We want a crystal with a surface energy of 2.1 J/m², to within 0.1 J/m², from a list of 8 films with (111) faces that contain platinum. The calculations, with EAM in LAMMPS, go one candidate at a time.

The starting point is the mean nearest-neighbour distance of each candidate, which earlier calculations have already supplied:

| candidate | crystal structure | film | mean nearest-neighbour distance (Å) |
|---|---|---|---|
| Ag3Pt(111) | Cu3Au type | 9.3 Å | 2.75 |
| AuPt3(111) | Cu3Au type | 6.9 Å | 2.71 |
| Pt(111) | fcc | 9.0 Å | 2.68 |
| AgPt3(111) | Cu3Au type | 9.1 Å | 2.67 |
| Au3Pt(111) | Cu3Au type | 9.3 Å | 2.75 |
| Fe3Pt(111) | Cu3Au type | 6.4 Å | 2.49 |
| Al2Pt(111) | antifluorite | 13.6 Å | 2.53 |
| PdPt3(111) | Cu3Au type | 11.4 Å | 2.70 |

For films with (111) faces that contain platinum, earlier results suggest a useful rule: where the mean nearest-neighbour distance is larger, the surface energy is mostly lower. This helps decide which candidate to try.

The first candidate is Au3Pt(111), whose surface energy comes out at 0.6 J/m².

The last result lies below the target, which calls for a smaller mean nearest-neighbour distance. The candidate Fe3Pt(111), at 2.49 Å, yields 2.1 J/m².

With this, the target of 2.1 J/m² is met within the tolerance, and the search among the crystals is over.